A mean nearest-neighbour distance of 2.378 Å, within 0.020 Å, was sought among 13 crystals of three elements by calculating one candidate at a time with PET-OMAD-S in UPET 0.3.1. Known values of mean atomic mass for the candidates are given in the table.

| candidate | structure | mean atomic mass (u) |
|---|---|---|
| Al2BP3 | C222_1 | 26 |
| CrWO6 | P4cc | 41 |
| HfAlC2 | P4/mmm | 57 |
| PtRhPb4 | Cmme | 188 |
| Na3AsSe4 | I-43m | 57 |
| TiNbC2 | P-6m2 | 41 |
| Nb3AsP2 | C2 | 69 |
| AlGa3Sb4 | P-43m | 90 |
| YInN2 | R-3m | 58 |
| Mg2PBr | P-6m2 | 40 |
| Ca2CdN2 | I4/mmm | 44 |
| Ga7SbAs6 | I-4m2 | 76 |
| Cd5SeS4 | R3m | 77 |

In the search, use was made of the tendency, seen in earlier results for crystals of three elements, of a higher mean atomic mass to go mostly with a larger mean nearest-neighbour distance.

First, Nb3AsP2 was calculated, yielding a mean nearest-neighbour distance of 2.522 Å. The target having been exceeded, HfAlC2 was chosen for its lower mean atomic mass of 57 u. Its calculation gave 2.218 Å. According to a linear estimate, a mean atomic mass of about 63 u is required. The nearest candidate left is YInN2, at 58 u, which gave 2.373 Å. With this, the sought crystal was found after three runs in total.